Looking for a target minimum direct gap among crystals that contain tellurium

So we have 14 crystals that contain tellurium to pick from. Target minimum direct gap: 0.97 eV, tolerance 0.04 eV. Calculations are PBE+D3(BJ) in VASP 6.6.1, one crystal at a time.

The table below shows the volume per atom for each candidate. We have these from earlier calculations.

<table>
<tr><th>candidate</th><th>volume per atom (Å³)</th></tr>
<tr><td>WMoTe3Se (P3m1)</td><td>23.02</td></tr>
<tr><td>Cd5Te3Se2 (R3m)</td><td>32.22</td></tr>
<tr><td>W2TeSe3 (P-3m1)</td><td>20.90</td></tr>
<tr><td>Bi3SbTe5Se (Pm)</td><td>32.24</td></tr>
<tr><td>Al4TeSeS2 (R3m)</td><td>24.24</td></tr>
<tr><td>Cu2BiSbTe4 (P2_1/m)</td><td>28.55</td></tr>
<tr><td>BiSbTe3 (P2/m)</td><td>32.65</td></tr>
<tr><td>Sb2As2Te5Se (R3m)</td><td>28.30</td></tr>
<tr><td>CuTeBr (Fddd)</td><td>26.23</td></tr>
<tr><td>Mo2TeS3 (P2_1/m)</td><td>19.16</td></tr>
<tr><td>Bi5SbTe9 (Cm)</td><td>33.34</td></tr>
<tr><td>MoTeSe (P-3m1)</td><td>21.88</td></tr>
<tr><td>PbBi6Te10 (R-3m)</td><td>33.66</td></tr>
<tr><td>BiSbTe2Se (Pm)</td><td>30.65</td></tr>
</table>

For crystals that contain tellurium, a larger volume per atom mostly goes with a smaller minimum direct gap. That is what earlier results show. So it guides our choice. The first run is PbBi6Te10, and it gives 0.31 eV. That's below the target. We go for a smaller volume per atom: Al4TeSeS2, with 24.24 Å³. Result: 1.15 eV. Put a straight line through the last two results. It puts the target at a volume per atom of about 26.26 Å³. Of those left, CuTeBr comes closest, at 26.23 Å³. It gives 0.95 eV. So this is the crystal we were looking for.